Dependence of the volume per atom of VWN2 (Pmm2) on the biaxial strain in the (001) plane

For VWN2 (Pmm2), the biaxial strain in the (001) plane is varied until the calculated volume per atom equals 9.76 Å³ within 0.02 Å³. All runs use PBE in GPAW. Calculations are available only at the settings 0, +0.8, +1.6 and +2.4 %.

At +2.4 %, the first calculation yields 9.89 Å³. The value so far is too high. Since stretching a crystal usually gives it more volume, the next run used +1.6 %, which gave 9.77 Å³. The result falls within the tolerance, which ends the search after two runs.